Search over biaxial strain in the (0001) plane for a target density in Al2In3P5 (R3m)

Using VASP with PBE, we locate the biaxial strain in the (0001) plane at which Al2In3P5 (R3m) reaches a density of 3.88 g/cm³ to within 0.01 g/cm³. The available settings are limited to -1.2, 0, +1.2 and +2.4 %.

The first run, at 0 %, gives 3.82 g/cm³.

So far the result is too low. From physics, stretching a crystal usually lowers its density. This points to -1.2 %, and the run gives 3.88 g/cm³. The search therefore ends after two runs, since the result falls within the tolerance.